Crystals of three elements screened for a wanted maximum zone-centre phonon frequency without LO shift

This section identifies which of 16 crystals of three elements has a maximum zone-centre phonon frequency without LO shift of 668 cm⁻¹, within 30 cm⁻¹. We calculated candidates one by one with PBEsol in VASP 6.6.1. We list below the mean nearest-neighbour distance of each candidate. The values come from earlier calculations.

```
candidate	structure	mean nearest-neighbour distance (Å)
YGaAs2	P-4m2	2.565
LaNbO3	cubic perovskite	2.176
SiGeO4	I4_1md	1.791
VAlFe2	Heusler	2.442
GaIn3Sb4	Amm2	2.740
Ag2AuGe	F-43m	2.809
In2BSb3	I-4m2	2.592
Pb2SeS	R-3m	2.982
KClO4	P4_2/nmc	1.701
CsKTe	half-Heusler	3.683
ZrNiGe	half-Heusler	2.521
Sr2MnO3	Immm	2.119
Li8TiO6	R-3	1.922
MnAg2Sn	Heusler	2.842
Mg2AsI	R3m	2.609
TiNbAl6	P4/mmm	2.698
```

For crystals of three elements, earlier results show that the maximum zone-centre phonon frequency without LO shift is mostly lower where the mean nearest-neighbour distance is larger. The search made use of this.

The first candidate is GaIn3Sb4. Its maximum zone-centre phonon frequency without LO shift is 195 cm⁻¹. The value is too low. The next candidate, Li8TiO6, has a smaller mean nearest-neighbour distance of 1.922 Å and gives 656 cm⁻¹. This crystal meets the target of 668 cm⁻¹, and the search ends.